The biaxial strain in the (11-20) plane at which HfMo5CN5 (P3m1) reaches a given volume per atom

This part of the data set asks at which biaxial strain in the (11-20) plane the volume per atom of HfMo5CN5 (P3m1) reaches 9.989 Å³, within 0.020 Å³. The answer comes from calculations with PET-OMAD-S in UPET. The data set contains runs for -4.5, -3, -1.5 and 0 %, and for no other settings.

The first setting tried is 0 %, and the result is 10.150 Å³.

The current value is too high, and stretching a crystal usually gives it more volume. The search therefore moves to −3 %, which gives 9.829 Å³.

A linear estimate from the last two runs gives about −1.5 %. The next run is therefore at −1.5 %, the nearest available setting, and the result is 9.986 Å³.

At −1.5 %, the value of 9.986 Å³ is close enough to 9.989 Å³, and the search stops there after three runs.